I want to find the thickness of a film with (110) faces at which MgCdSe2 (I-42d) has a minimum direct gap of 2.08 eV, within 0.03 eV. For this I use PBE+D3 in GPAW. The crystal structures had been relaxed beforehand with a different method, PBEsol. I can only run the calculation at 4.2, 8.5, 12.7 and 17 Å, so I will restrict the search to these settings.

My first calculation is at 12.7 Å. It gives 1.95 eV. The result lies below the target, and a second run is needed to find the direction. At 8.5 Å it comes out at 2.09 eV. That is within the tolerance, so I stop here.